Task: find the strain along a shortest lattice vector under uniaxial stress at which MnI2 (single layer) has an ionisation energy of 5.309 eV, within 0.010 eV. The runs use PBE in GPAW. Before these calculations, the structures were relaxed with PBEsol. The choice of setting is limited to -2, -1, 0, +1 and +2 %.

First run: 0 %. Result: 5.279 eV.

This is below the target. With only one run, the direction is unclear. So we also run at +2 %. The result is 5.389 eV.

A linear estimate from the last two runs gives about +0.5 %. The closest setting we can use is +1 %. The result is 5.334 eV.

No available setting hits 5.309 eV. It lies between the results for 0 % and +1 %, and both are outside the tolerance. The best is +1 %, with 5.334 eV. A straight line between the two results gives about +0.5 %.

The table gives every run from above, in the order of calculation.

\begin{tabular}{lr}
\hline
strain (\%) & ionisation energy (eV) \\
\hline
0 & 5.279 \\
2 & 5.389 \\
1 & 5.334 \\
\hline
\end{tabular}